Candidates from crystals that contain bromine for a given band gap

Target: a band gap of 2.4 eV, within 0.2 eV, for one of 8 crystals that contain bromine. Calculations are done one at a time with G0W0@PBE in VASP 6.6.1. Structures used here were first relaxed at the PBEsol level.

Listed below is the mean atomic mass of every candidate, known in advance.

| candidate | structure | mean atomic mass (u) |
|---|---|---|
| AgBr | zinc blende | 93.9 |
| SrBrF | P4/nmm | 62.2 |
| Zn2BrCl3 | P-6m2 | 52.8 |
| LiBr | zinc blende | 43.4 |
| KAgBr2 | P4/mmm | 76.7 |
| NaLiBr2 | P4/mmm | 47.4 |
| Cs2IBrO6 | Cm | 56.9 |
| NaBrF2 | R-3m | 35.2 |

For crystals that contain bromine, earlier results link a higher mean atomic mass with a smaller band gap in most cases. Candidates are picked with this in mind. The first calculation, for SrBrF, gives 7.7 eV. To bring the value down, AgBr is chosen (mean atomic mass 93.9 u, higher). Result: 2.2 eV. It meets the target of 2.4 eV. This is the crystal sought.